Biaxial strain in the (0001) plane required for a target mean nearest-neighbour distance in BN (wurtzite)

For BN (wurtzite), runs with PBE in Quantum ESPRESSO 7.5 were used to locate the biaxial strain in the (0001) plane that gives a mean nearest-neighbour distance of 1.5515 Å ± 0.0020 Å. The search is restricted to the computed settings, namely -2.25, -1.5, -0.75 and 0 %.

The first run, at 0 %, gives 1.5669 Å. As stretching a crystal usually moves its atoms apart, and the value obtained so far was too high, the search continued with -0.75 %. The result was 1.5570 Å. A straight line through the last two runs reaches the target at about -1.17 %. The nearest available setting is -1.5 %, which gives 1.5471 Å. For this entry no available setting is accepted. The target, 1.5515 Å, falls between the results at -1.5 % and -0.75 %, two neighbouring settings, and neither is within the tolerance. The closest value, 1.5471 Å, comes from -1.5 %. On a straight line between the two results the target corresponds to about -1.17 %.